AlInO3 (R3c): vary pressure until the volume per atom is 9.98 Å³ (tolerance 0.04 Å³). Calculated with PBE using VASP. Runs are available only at 0, 5, 10 and 15 GPa.

At 0 GPa: 10.55 Å³. 5 GPa was chosen next because pressure lowers the volume per atom and the value so far is too high. It gives 10.24 Å³. Estimate by straight line: 9.2 GPa. Next run at 10 GPa: 9.98 Å³. That meets the tolerance. No further runs needed.